This section searches 14 crystals that contain sulfur for one with a density of 3.0 g/cm³. A deviation of 0.1 g/cm³ is allowed. Each candidate is calculated separately with PBE+D4 in CP2K 2026.2. The mean atomic mass does not need to be calculated. The table lists it for every candidate.

| candidate | structure | mean atomic mass (u) |
|---|---|---|
| Al2SeS | R3m | 41 |
| In4TeSeS2 | R3m | 91 |
| CdZnS2 | P-4m2 | 60 |
| Cd5Se2S3 | R3m | 82 |
| Cd3HgSe2S2 | P3m1 | 95 |
| NaAg2PS4 | I-42m | 50 |
| Ga4TeSeS2 | R3m | 69 |
| K2NaSbS4 | I-42m | 44 |
| MgZn2S3 | I-4m2 | 42 |
| GaInS2 | P-6m2 | 62 |
| InS | R3m | 73 |
| Al4TeSeS2 | R3m | 47 |
| Cd5Te4S | R3m | 110 |
| Li3PSeS3 | Cm | 28 |

We use a trend to guide the search. For crystals that contain sulfur, earlier results link a higher mean atomic mass to a higher density in most cases.

First, In4TeSeS2 is calculated. The result is 5.2 g/cm³. The value lies above the target. A crystal with a lower mean atomic mass is therefore next. This is MgZn2S3, at 42 u. The result is 3.4 g/cm³. From the last two results, a straight line points to a mean atomic mass near 31 u. Among those left, Li3PSeS3 has the closest value, 28 u. The calculation gives 2.4 g/cm³. Following a linear estimate, the target should lie at a mean atomic mass of about 36 u. No remaining crystal is closer to this than Al2SeS, at 41 u. Its result is 3.0 g/cm³. This crystal meets the target. No further candidates need to be checked.